At which strain along [001] under uniaxial stress does the minimum direct gap of TaNO (P2_1/c) reach 2.01 eV, within 0.01 eV? We answer this with PBE calculations in CP2K. We used crystal structures relaxed earlier with r2SCAN. We can run calculations at -3.6, -2.4, -1.2 and 0 %, and at no other settings.

A first calculation at −1.2 % yields 2.17 eV. The result lies above the target. To learn which way to go, we add a run at −2.4 %, which gives 2.10 eV. From a linear estimate based on the last two runs, the target lies at about −3.9 %. Running at −3.6 %, the nearest available setting, yields 2.01 eV. That is within the tolerance, so the search stops here.